The question is which share of Cd replaced by Zn gives MgCdTe2 (R3m) a mean nearest-neighbour distance of 2.7258 Å, allowing a deviation of 0.0060 Å. I answer it with VASP, at the PBEsol level. I can only run calculations at the following settings: 0, 33.3, 66.7 and 100 %.

The run at 0 % comes first and gives 2.7942 Å. The first run used a setting at one end of the available range, and its result was too high. Only the settings on one side of it are left, so I run 66.7 % next. It gives 2.6941 Å. A linear estimate from the last two runs puts the target near 46 %. I run at 33.3 %, the closest available setting, and get 2.7233 Å. With this value inside the tolerance, the search is complete after three runs.